The search looks for the biaxial strain in the (111) plane that brings the density of Sr2ZrTiO6 (Fm-3m) to 5.233 g/cm³ within 0.010 g/cm³, using PET-OMat-S+D3(BJ) calculations in UPET. The available settings are -2, -1, 0, +1 and +2 %. Runs at other settings are not possible.

The search starts at -2 % with a result of 5.325 g/cm³. The value is too high, and stretching a crystal usually lowers its density. The next setting is therefore -1 %, with a result of 5.263 g/cm³. The last step went the right way but not far enough, so the next run is at 0 %, further on. It gives 5.201 g/cm³. Between -1 % and 0 %, two neighbouring settings, the result passes 5.233 g/cm³ without either run falling within the tolerance. The best available setting is -1 %, with 5.263 g/cm³, and a linear estimate puts the target at about -0.5 %.